## Sheets that contain bismuth screened for a given ionisation energy

The question was which of 11 sheets that contain bismuth would give an ionisation energy of 5.29 eV, with a tolerance of 0.05 eV. Candidates were calculated one after the other with LDA in PySCF 2.15.1. The calculations started from crystal structures that had been relaxed with PBE+D3(BJ). The band gap of each candidate was already known from earlier calculations and is listed below.

```
candidate                      form  band gap (eV)
BiSbTe2Se                  3 layers          0.301
Bi3SbTe6                   3 layers          0.376
BiSbSe3                    2 layers          0.340
BiI3                   single layer          2.433
Bi2Te2Se    turned 180°, Te over Te          0.669
Bi4Te4SeS              single layer          0.895
Bi4AsTe4Cl             single layer          0.214
Bi2Te3      turned 180°, Te over Te          0.711
Bi2S3                  single layer          1.313
BiSbTeSe2      parallel, Se over Sb          0.601
BiSb3Te6                   2 layers          0.420
```

Among sheets that contain bismuth, earlier results indicated that the ionisation energy was mostly higher where the band gap was larger. The search was guided by this. We started with Bi2S3, which gave 6.25 eV. Since the value was too high, the next candidate had a smaller band gap. This was BiSbTe2Se, with a band gap of 0.301 eV, and it gave 5.10 eV. Drawing a straight line through the last two results gave a band gap of about 0.468 eV for the target. We chose BiSb3Te6, whose band gap of 0.420 eV was nearest among those left, and obtained 5.04 eV. BiSb3Te6 did not follow the rule of thumb, and its result ended further from the target. The band gap therefore did not fully decide the outcome, and we carried on. Since the value was too low, the next candidate had a larger band gap. This was Bi2Te3, with a band gap of 0.711 eV, and it gave 5.29 eV. This was the crystal in question, found after four runs.